Among 10 crystals of two elements, one with a density of 5.2 g/cm³, within 0.3 g/cm³, is sought. Calculations use vdW-DF-cx in SIESTA 5.4.2, one candidate per run.

Known mean atomic mass for all candidates is listed below.

```
candidate,structure,mean atomic mass (u)
NaBr,rock salt,51
SnO,Pbcm,67
In2Ge,antifluorite,101
RuMo,CsCl type,99
TiSn,P6_3/mmc,83
KP3,I4/mcm,33
RbH,rock salt,43
LuSe,rock salt,127
BN,P-6m2,12
SiO2,I4_1/amd,20
```

Earlier results for crystals of two elements show that those with a higher mean atomic mass mostly have a higher density. This guides the choice of the next candidate.

First run: SiO2, giving 3.8 g/cm³. The value is too low. KP3, whose mean atomic mass is higher at 33 u, gives 1.2 g/cm³. KP3 shifted the value the wrong way. Mean atomic mass does not account for everything here. To raise the value, TiSn (mean atomic mass 83 u, so higher) is tried: 5.2 g/cm³. This is close enough to 5.2 g/cm³. The crystal sought has been found after three runs.